Which of 8 crystals with the rock-salt structure has a Debye temperature of 312 K, to within 10 K? Calculations with SevenNet-0 in SevenNet, one candidate at a time, answer this. The mean nearest-neighbour distance of each candidate is already known from earlier calculations and is listed below.

| candidate | mean nearest-neighbour distance (Å) |
|---|---|
| CdO | 2.3918 |
| ScAs | 2.7468 |
| ScBi | 3.0234 |
| NiS | 2.3699 |
| ScP | 2.6608 |
| ScN | 2.2562 |
| NaCl | 2.8438 |
| ScSb | 2.9567 |

In earlier work on crystals with the rock-salt structure, the Debye temperature has generally been lower where the mean nearest-neighbour distance is larger, so we pick candidates with that in mind.

The search begins with NaCl, giving 299 K. The value falls short of the target, which points to a smaller mean nearest-neighbour distance. The next candidate is ScAs, with 2.7468 Å, giving 305 K. This is the crystal in question, found after two runs.